This study seeks the biaxial strain in the (0001) plane that brings the volume per atom of LiOsO3 (R-3c) to 9.727 Å³, within 0.020 Å³, by means of PET-OMAD-S calculations with UPET 0.3.1. Calculations could be carried out only at -3, -1.5, 0, +1.5 and +3 %.

An initial calculation at -3 % yields 9.507 Å³. The value obtained so far is too low. Since stretching a crystal usually gives it more volume, the next run used -1.5 %, which gave 9.616 Å³. A linear estimate from the last two runs gives about 0.0 %. The nearest setting that can be used is 0 %, yielding 9.729 Å³. This value lies within the tolerance, and the search therefore ends after three runs.

All runs described above are collected in the table below, in chronological order.

```
strain (%)  volume per atom (Å³)
-3                         9.507
-1.5                       9.616
0                          9.729
```